Searching among crystals that contain aluminium for a target density

This part of the report searches 10 crystals that contain aluminium for one with a density of 8.4 g/cm³, within 0.2 g/cm³, and the density of each candidate is calculated in turn with PBEsol in SIESTA 5.4.2.

Each candidate is listed below together with its mean atomic mass, which was known in advance.

```
candidate	structure	mean atomic mass (u)
YAl2InO6	P-3m1	35
LiAlO2	P4_12_12	16
AlCo2W	P4/mmm	82
AlAs	NiAs type	51
Al4NiCu2Pt	P4/mmm	61
TiAlRhRu	P4mm	70
Al2NiAg	Heusler	55
Al6CoPt	P-6m2	52
AlAgO2	P6_3/mmc	42
Zr4Al3	P6/mmm	64
```

Previous results for crystals that contain aluminium reveal a tendency for a higher mean atomic mass to accompany a higher density, and the candidates were chosen with this in mind.

I started with Al4NiCu2Pt, and its density comes out as 7.8 g/cm³. As this is too low, a crystal with a higher mean atomic mass was needed, so Zr4Al3 (mean atomic mass of 64 u) came next and gave 5.5 g/cm³. Contrary to the rule of thumb, the result for Zr4Al3 went away from the target, showing that the mean atomic mass is not all that counts, and so the search carries on. Since the result is too low, I chose a crystal with a higher mean atomic mass next, namely AlCo2W (82 u), and it gives 11.4 g/cm³. According to a straight line through the last two results, a mean atomic mass of about 73 u should meet the target. The closest of the remaining crystals is TiAlRhRu, with 70 u, which gives 8.4 g/cm³. This is close enough to the target of 8.4 g/cm³, so this crystal is the one that was sought, found after four runs.